The problem is to find the thickness of a film with (10-10) faces at which the band gap of InN (wurtzite) reaches 0.461 eV, within 0.030 eV. Calculations with PBE in SIESTA 5.4.2 are used to answer it. The geometries were not optimized anew: they had been relaxed beforehand with PBEsol. The search is restricted to the settings at which runs can be performed, namely 6.1, 9.2, 12.3 and 15.3 Å.

At 12.3 Å, the initial run gives 0.321 eV.

This is too low. With a single run the direction is not yet known, so a second run is made at 9.2 Å. It gives 0.458 eV.

This agrees with the target within the tolerance, and the search concludes.